**Finding the strain along [1-100] under uniaxial stress at which MgZn2BeS4 (R3m) reaches a given transverse strain**

The task is to find the strain along [1-100] under uniaxial stress at which MgZn2BeS4 (R3m) has a transverse strain of 0.72 %, within 0.07 %, using PBEsol in VASP. Calculations are available only at the following settings: -2.4, -1.2, +1.2 and +2.4 %.

At +1.2 %, the first run yields −0.37 %.

It is known that a crystal that is stretched in one direction usually shrinks across it. As the value is too low, the search moves to −1.2 % and obtains 0.33 %.

A straight line through the two latest runs gives about −2.5 %. Rounded to the nearest setting, −2.4 %, the run yields 0.71 %.

The result meets the target of 0.72 % within the tolerance, so no further run is needed. The search took three runs.